Finding the share of S replaced by Se at which S (P3_121) reaches a target band gap

I looked for the share of S replaced by Se that brings the band gap of S (P3_121) to 1.726 eV, within 0.070 eV, using LDA in FLEUR MaX-R8.1 and trying one setting after another. Before these calculations, the structures were relaxed with PBE+D3(BJ). I should add that I can only run the calculations at 0, 33.3, 66.7 and 100 % and at nothing in between.

To begin with I tried 33.3 %, which gave 1.260 eV.

Since the result was too low and one point alone gives no direction, I added a run at 66.7 %, which came out at 0.840 eV.

Since the last step made things worse, I went to 0 % on the other side instead, where the result was 1.683 eV.

Since this lies within the tolerance, the search was complete after three runs.